We seek the pressure at which AlGa3O6 (Cm) has a lattice parameter c of 5.801 Å, to within 0.004 Å. The answer comes from PBE calculations run in SIESTA 5.4.2. No settings other than 0, 2.5, 5, 7.5 and 10 GPa can be run.

The search begins at 2.5 GPa, which yields 5.840 Å. Because pressure usually shortens the lattice parameters, the search can respond to a value that is too high in a definite way. It continues with 7.5 GPa. That run gives 5.800 Å. This result is within the tolerance. No further run is needed. By interpolating between the runs, a value of precisely 5.801 Å is expected near 7.37 GPa.